Searching crystals of space group Cmcm for a given density

Target: density equal to 2.31 g/cm³ within 0.20 g/cm³, among 11 crystals of space group Cmcm. Method LDA, code VASP, one candidate per run.

The mean atomic mass of each candidate is already known:

```
candidate,mean atomic mass (u)
LiAgS,48.96
VInO4,38.29
AgSb,114.81
VGaO4,30.78
LiV2O5,23.60
B3P2N,18.06
InAsO4,42.29
VAlO4,23.65
LaPO4,38.98
InBiO4,64.63
Sc3Fe2Si3,41.35
```

Earlier results for crystals of space group Cmcm show that those with a higher mean atomic mass mostly have a higher density. That guides the choice here.

The first run, for InAsO4, gives 5.53 g/cm³. That is above target. Next is B3P2N, with a lower mean atomic mass of 18.06 u. Result: 2.34 g/cm³. That is close enough to 2.31 g/cm³ to be within the tolerance, so this crystal is the one sought.